**Setting the lattice parameter a of HfTiSiSnO8 (I-4m2) by means of pressure**

Runs with r2SCAN in the unnamed plane-wave code are used to find the pressure at which HfTiSiSnO8 (I-4m2) reaches a lattice parameter a of 6.3891 Å. A deviation of up to 0.0070 Å is accepted. Calculations are available only at 0, 4, 8, 12 and 16 GPa.

Run 1 is at 0 GPa and gives 6.4943 Å.

A result that is too high calls for a change of setting. The change is chosen because pressure usually shortens the lattice parameters. 4 GPa is taken next. It yields 6.4567 Å.

The straight line through the last two points gives 11.2 GPa. The nearest possible setting is 12 GPa. There the value is 6.3888 Å.

This is within the tolerance. The search ends here.